### Finding the strain along [0001] under uniaxial stress that gives Ba2TaBiO6 (R-3) a chosen density

Which strain along [0001] under uniaxial stress brings the density of Ba2TaBiO6 (R-3) to 7.99 g/cm³, give or take 0.01 g/cm³? Runs with PBEsol in VASP 6.6.1 settle it. The available runs cover -1, 0, +1 and +2 % and nothing in between.

The first run, at 0 %, gives 8.06 g/cm³. So far the result is too high, and stretching a crystal usually lowers its density. That points the search toward +2 %, where the value becomes 7.99 g/cm³. The value meets the target of 7.99 g/cm³ within the tolerance. The search is complete after two runs.